The aim is to find the pressure that brings the effective hole mass of H4SeC7 (Pbca) to 1.386 mₑ with a tolerance of 0.040 mₑ. Calculations are carried out at the HSE06+D3 level in VASP. The search is restricted to the discrete settings 0, 1, 2 and 4 GPa.

The search begins at 0 GPa, where the value is 1.731 mₑ.

With the extreme setting yielding an excessive value in the first run, the remaining candidates all lie on a single side. The subsequent calculation at 1 GPa returns 1.360 mₑ. The result agrees with 1.386 mₑ to within the tolerance, so the search ends here, after two runs in total.